Take Mn3Co2O5 (R-3m). We change its biaxial strain in the (11-20) plane until the mean nearest-neighbour distance is 2.1863 Å, within 0.0030 Å. The calculations are CHGNet 0.3.0, done in the chgnet package. There are runs at -2.25, -1.5, -0.75 and 0 %. Those are the only settings we can use.

First try: 0 %. That gives 2.1935 Å. The value came out too high. What we know is that stretching a crystal usually moves its atoms apart. So -1.5 % is the sensible next step. It gives 2.1594 Å.

Now the target is caught between -1.5 % and 0 %. We run at -0.75 %. The result is 2.1765 Å. The target 2.1863 Å lies between the results for -0.75 % and 0 %. These two are neighbours among the settings. Neither result is within the tolerance. The closest is 0 %, with 2.1935 Å. A straight line between the two results reaches the target at about -0.32 %.